We look for the biaxial strain in the (001) plane that brings the volume per atom of TiO2 (I4_1/amd) to 11.551 Å³, allowing a deviation of 0.010 Å³. Each run uses PBEsol in GPAW. Keep in mind that the crystal can be computed at -1.2, 0, +1.2 and +2.4 % only.

We start at +1.2 %. The result is 11.452 Å³. It is known that stretching a crystal usually gives it more volume. Since the value so far is too low, this points the search toward +2.4 %, and that setting gives 11.546 Å³. Since this value lies within the tolerance, no further run is needed.